Finding the biaxial strain in the (110) plane at which Ta4N5 (I4/m) reaches a target in-plane stress

This section determines which biaxial strain in the (110) plane brings the in-plane stress of Ta4N5 (I4/m) to 4.459 GPa within 1.000 GPa, using SevenNet-l3i5 in SevenNet. Calculations are available only at -2, -1, +1 and +2 %.

The initial run is made at +2 % and gives 9.966 GPa.

It is known that more stretching needs more tensile stress. Given a result that is too high, the search continued with +1 %, which gave 5.144 GPa. The result is close enough to 4.459 GPa to lie within the tolerance, so the search stops here.